This section looks for the share of P replaced by As that gives ThP (CsCl type) a bulk modulus of 106.3 GPa, within 0.5 GPa. All runs use PBEsol in the unnamed code. Calculations are available only at 0, 25, 50, 75 and 100 %.

Run 1 is at 50 % and gives 110.6 GPa. This is above the target. A second point is needed to see the trend. At 25 % the value is 112.8 GPa.

A linear estimate gives about 99 %. The run is made at 100 %, as close as the settings allow. The result is 106.1 GPa. This is within the tolerance. The search ends here.